Calculations with PBEsol in Quantum ESPRESSO 7.5 are used to find the biaxial strain in the (001) plane at which the minimum direct gap of Si3GeSn2N8 (Pm) is 2.014 eV, within 0.003 eV. Within the present scheme, calculations are possible exclusively at -3, -2, -1 and 0 %.

The first run, at -2 %, gives 1.985 eV.
The value falls short of the target. Since one run does not indicate the direction of change, a second calculation is made at -1 %. It gives 2.014 eV.
The target, 2.014 eV, is thus reached within the tolerance after two runs.